At what shear strain between [0001] and [1-100] does Co8Si3Ge5 (R3) reach a mean nearest-neighbour distance of 2.329 Å, to within 0.001 Å? To find out, we run PBE calculations in GPAW at several settings. The set of settings that can be run is fixed to 0, +2.25, +4.5 and +6.75 %.

We start at 0 % and get 2.347 Å. With the first run at the end of the range already too high, every remaining candidate lies on one side. The workflow picks +2.25 % and obtains 2.344 Å. We are getting closer but are not there yet, so we continue to +4.5 % and obtain 2.338 Å. Going by a straight line through the two latest results, the target should be at roughly +7.9 %. So we take +6.75 %, the nearest available, and obtain 2.329 Å. This meets the target within the tolerance. The search took four runs in total.